Here the target is a band gap of 1.079 eV, within 0.050 eV. There are 11 crystals that contain arsenic to choose from. We work through them one at a time with AM05 in ABINIT 10.8.3. Before these calculations, each crystal structure had been relaxed with r2SCAN. The table below gives the known mean atomic mass of each candidate.

| candidate | structure | mean atomic mass (u) |
|---|---|---|
| RuAs | NiAs type | 88 |
| Al2In3As3P2 | R3m | 69 |
| RuAs | Pnma | 88 |
| TlAsS2 | R-3m | 86 |
| Al3AsP2 | I-4m2 | 36 |
| In5As4P | I-4m2 | 90 |
| B2AsP | P-4m2 | 32 |
| AlGaAsP | R3m | 51 |
| Ga5InSb4As2 | P3m1 | 92 |
| Al5InSb4As2 | P3m1 | 74 |
| In3AsP2 | I-4m2 | 80 |

Earlier results for crystals that contain arsenic show a pattern. Those with a higher mean atomic mass mostly have a smaller band gap. This guides our choice.

1. We begin with RuAs (NiAs type). It gives 0.000 eV.
2. That is too low. So we pick a crystal with a lower mean atomic mass: Al3AsP2, whose mean atomic mass is 36 u. It gives 1.419 eV.
3. The last two results, joined by a straight line, point to a mean atomic mass of roughly 48 u. Next: AlGaAsP (51 u), result 1.207 eV.
4. Too high. The next candidate should have a higher mean atomic mass. We take Al2In3As3P2 (69 u), which gives 0.577 eV.

The search ends here without a match. The results so far and the rule behind the search suggest that the wanted crystal should have a mean atomic mass between 51 u and 69 u. None of the untried candidates falls in that range. The closest result was that of AlGaAsP, at 1.207 eV.